## The maximum lasting d-shell moment across crystals of four elements and the choice of a candidate

The task is to identify, among 14 crystals of four elements, a crystal whose maximum lasting d-shell moment equals 3.581 μB within 0.100 μB. Calculations are performed with PBEsol+DMFT in w2dynamics for one candidate at a time. The geometries entering the calculations had been obtained earlier by relaxation with PBEsol. The DMFT results are for the paramagnetic state at 600 K. The table below gives, for each candidate, the maximum instantaneous d-shell moment obtained in earlier calculations.

```
candidate     structure  max. instantaneous moment of a d shell (μB)
TiMnCo4Sn2       P4/nmm                                         3.70
HfMoSi2C4          P3m1                                         1.73
Al7Co3Ni2Pt2       P2/m                                         1.35
La2MnNiO6           R-3                                         3.15
CaMnAsF          P4/nmm                                         4.43
SrMnWO6            P312                                         3.15
Mn3Fe6SiGe2        Immm                                         3.09
CoCu3Pt4O8         R-3m                                         1.17
InCo4Sn2Sb       I4/mmm                                         1.34
Mn4Co2SiGe        P-4m2                                         3.14
CrFeCoGe          F-43m                                         2.81
Mn4Fe7RhSi4       P-43m                                         3.15
CoAg2GeSe4       Pmn2_1                                         2.83
TiZnGaIr          F-43m                                         1.61
```

In earlier results for crystals of four elements, those with a larger maximum instantaneous d-shell moment have mostly shown a larger maximum lasting d-shell moment too, and the selection of candidates relies on this.

1. The calculation for InCo4Sn2Sb, the first candidate, yields 0.202 μB.
2. Because the last result is too low, we move to TiMnCo4Sn2, whose maximum instantaneous d-shell moment of 3.70 μB is larger. The calculation yields 3.552 μB.

This lies within the tolerance around the target of 3.581 μB, so this crystal is the one sought, found after two runs.